To find a minimum optical phonon frequency of 140 cm⁻¹ within 3 cm⁻¹ among 10 crystals of space group R3m that contain carbon, we calculated the candidates one at a time with PBE in GPAW 26.7.0. The mean nearest-neighbour distance of every candidate is already known from earlier calculations:

| candidate | mean nearest-neighbour distance (Å) |
|---|---|
| Ga2CS | 2.106 |
| NbSiC2 | 1.967 |
| TaGaC2 | 2.033 |
| Ge3C | 2.149 |
| WSiC2 | 1.940 |
| Al2CS | 2.047 |
| NbGaC2 | 2.026 |
| VGaC2 | 1.922 |
| In2CS | 2.295 |
| ZrSiC2 | 1.984 |

In earlier results for crystals of space group R3m that contain carbon, the ones with a larger mean nearest-neighbour distance have mostly had a lower minimum optical phonon frequency. We use this to pick the next candidate.

Starting with ZrSiC2, we get 135 cm⁻¹. Since that is too low, we pick NbSiC2, whose mean nearest-neighbour distance is smaller at 1.967 Å. Its result is 141 cm⁻¹. This crystal is the one we were after, and the search ends.